## A target band gap among crystals that contain indium

This section searches 9 crystals that contain indium for a band gap of 0.278 eV, with a tolerance of 0.050 eV. The calculations use PBE+D3 in VASP and proceed candidate by candidate. The crystal structures had been relaxed beforehand with a different method, PBE. We know the mean atomic mass of all candidates beforehand. It is given in the table.

| candidate | structure | mean atomic mass (u) |
|---|---|---|
| In5AsP4 | I-4m2 | 77 |
| AlIn3As2P2 | R3m | 73 |
| InAg | R-3m | 111 |
| GaIn5Sb6 | Cm | 115 |
| AlGa2InS6 | Cm | 47 |
| Al3InSb2P2 | Cm | 63 |
| Al2InAs2P | Imm2 | 58 |
| GaInSbAs | P3m1 | 95 |
| LiInSe2 | Pna2_1 | 70 |

Among crystals that contain indium, a higher mean atomic mass has in earlier results mostly gone together with a smaller band gap. The search draws on this tendency.

Starting with InAg, we obtain 0.000 eV.

Since the value is too low, the next candidate should have a lower mean atomic mass. For GaInSbAs (95 u), the result is 0.000 eV.

Too low a result points to a crystal with a lower mean atomic mass. The choice is AlIn3As2P2, with 73 u. It yields 0.278 eV.

With this result the target is met within the tolerance. This crystal is the answer, and the search took three runs.